This search asks at which strain along [100] under uniaxial stress the transverse strain of TiMoTeSe3 (P2_1/m) reaches −0.32 %, within 0.03 %. rev-vdW-DF2 calculations in VASP 6.6.1 answer it. The data set contains runs at -1, -0.5, +0.5 and +1 % only.

We start at −0.5 % and obtain 0.18 %. The current value is too high, and a crystal that is stretched in one direction usually shrinks across it. The search therefore continues with +1 %, where it finds −0.31 %. With this result inside the tolerance, the search is complete.